Protocol: the pressure needed for a target lattice parameter c of HfNb2N3 (P-3m1)

Using VASP 6.6.1 with r2SCAN, I determine at which pressure the lattice parameter c of HfNb2N3 (P-3m1) is 7.7158 Å, to within 0.0040 Å. The set of settings I can compute is fixed to 0, 2.5, 5 and 7.5 GPa, and no other setting can be checked.

I start at 0 GPa. The result is 7.7259 Å.

The result so far is too high. Since pressure usually shortens the lattice parameters, I move to 5 GPa, which gives 7.6845 Å.

The target lies between the results at 0 GPa and 5 GPa, so I run at 2.5 GPa, which lies between them. It gives 7.7049 Å.

Between 0 GPa and 2.5 GPa there is no further setting to try, and the target of 7.7158 Å falls between their results. Neither is within the tolerance. Closest: 0 GPa, giving 7.7259 Å. Linear estimate for the target: about 1.2 GPa.